The task is to find the pressure that puts the band gap of ZnCdSe2 (P3m1) at 0.833 eV, with a tolerance of 0.009 eV. We calculate with PBEsol, using VASP. The available settings are 0, 2, 4 and 6 GPa. There are no runs at any other setting.

At 2 GPa, the result is 0.713 eV. Too low, and one run alone gives no direction. At 6 GPa the result is 0.827 eV. Inside the tolerance. The search finishes after two runs.